We seek the biaxial strain in the (001) plane that brings the mean nearest-neighbour distance of MgZnS2 (Cm) to 2.3960 Å. The tolerance is 0.0010 Å. Calculations use MACE-MPA-0 in MACE 0.3.16. Calculations are available only at -1.2, 0, +1.2 and +2.4 %.

At +2.4 %, the result is 2.4035 Å. The value so far is too high. Since stretching a crystal usually moves its atoms apart, the next run uses +1.2 %. It gives 2.3959 Å. This is within the tolerance of the target, so the search stops.